Mean nearest-neighbour distance of Mg2ZnO3 (P-3m1) as a function of biaxial strain in the (0001) plane

Calculations with PBEsol in Quantum ESPRESSO 7.5 are used to find the biaxial strain in the (0001) plane at which Mg2ZnO3 (P-3m1) attains a mean nearest-neighbour distance of 2.081 Å, to within 0.001 Å. Calculations are available only at the settings -2.4, -1.6, -0.8 and 0 %.

A first calculation at 0 % yields 2.106 Å. Physical reasoning fixes the next step. The present value is too high, and stretching a crystal usually moves its atoms apart, so the search continues with -1.6 %, giving 2.089 Å. A linear estimate from the last two results places the target near -2.35 %. The closest setting available, -2.4 %, yields 2.081 Å. This meets the target: at -2.4 %, the value is 2.081 Å. The search took three runs.